The task is to find the pressure that brings the change in volume per atom of NiSi2 (fluorite) to -7.8 %, within 0.3 %, using PBEsol in VASP. Here the choice is fixed in advance: a run is possible at 4, 8, 12 and 16 GPa and at no other setting.

First we try 12 GPa, which gives -6.3 %. Since the value is above the target and one run doesn't show the direction, we add a second run at 16 GPa, which gives -7.9 %.

That is within the tolerance, so we stop. An interpolation between the runs gives about 15.75 GPa as the setting for exactly -7.8 %.